## Density among crystals that contain silicon

Goal: find, among 14 crystals that contain silicon, a crystal whose density is within 0.300 g/cm³ of 11.120 g/cm³. The density of each candidate is calculated separately with LDA in SIESTA 5.4.2.

The mean atomic mass of each candidate is known in advance:

```
candidate          mean atomic mass (u)
Si3Ge (P-4m2)                     39.22
SiC3 (Fmm2)                       16.03
IrRu3Si4 (Pm)                     75.97
Si3Sn (P3m1)                      50.74
SiSn (R3m)                        73.40
GeSiC2 (Pmm2)                     31.18
SiGe2 (I-4m2)                     57.78
Ni3IrSi8 (P4/mmm)                 49.41
Ta3VSi4 (Pmm2)                    88.27
SiGeO4 (F-43m)                    27.45
Hf3IrSi4 (Pm)                    105.00
ZrNb3Si4 (Pmm2)                   60.29
TiPdSiGe (Pmn2_1)                 63.75
CoPdSi2 (P2_1/m)                  55.38
```

Earlier results show a trend for crystals that contain silicon. Those whose mean atomic mass is higher mostly have a higher density, and this guides the selection.

The search begins with Si3Sn, which gives 3.661 g/cm³.

That is too low, so a crystal with a higher mean atomic mass comes next: Hf3IrSi4, with a mean atomic mass of 105.00 u. It gives 11.244 g/cm³.

This crystal fits the requirement within the tolerance, which completes the search after two runs.